## Screening crystals that contain phosphorus for a target longitudinal speed of sound

To find which of 15 crystals that contain phosphorus came to a longitudinal speed of sound of 11.747 km/s, within 0.200 km/s, candidates were calculated singly in GPAW with r2SCAN+D3(BJ).

Each candidate's mean atomic mass had been known before the search and is given here.

```
candidate      structure  mean atomic mass (u)
LiPSe2                Cc                 48.96
AlBP2                R3m                 24.93
Al3BAs2P2           P3m1                 37.94
AlP             wurtzite                 28.98
GaBP2              P-4m2                 35.62
NaSnP             P6_3mc                 57.56
BP              wurtzite                 20.89
AlGa2P3            I-4m2                 43.23
GaAlP2             P-4m2                 39.66
GaIn3P4             Amm2                 67.26
GaIn3Sb2P2          Amm2                 89.96
AlGaSbP             Pmm2                 62.36
InP          zinc blende                 72.90
LiPSe2              C2/m                 48.96
LiZnP       half-Heusler                 34.43
```

For crystals that contain phosphorus, earlier results indicated that the longitudinal speed of sound was mostly lower where the mean atomic mass was higher. This rule guided the search. The calculation for AlGa2P3, the starting candidate, gave 6.859 km/s. To raise the value, BP was calculated next, its mean atomic mass being 20.89 u and thus lower. The result was 11.675 km/s. The crystal therefore met the requirement, and the search stopped here.